At which pressure does the lattice parameter c of PtPb4 (P4/nbm) equal 5.87 Å, within 0.01 Å? Calculations with PET-OMAD-S in UPET 0.3.1 settle it. Only 0, 1.5, 3, 4.5 and 6 GPa can be used. Other settings are not available for runs.

At 0 GPa, the first calculation gives 5.97 Å. So far the result is too high. Since pressure usually shortens the lattice parameters, the search moves to 3 GPa. That run gives 5.80 Å. The last two runs define a straight line. It meets the target near 1.8 GPa. The run is made at 1.5 GPa, the nearest setting, and gives 5.87 Å. This lies within the tolerance. The search took three runs.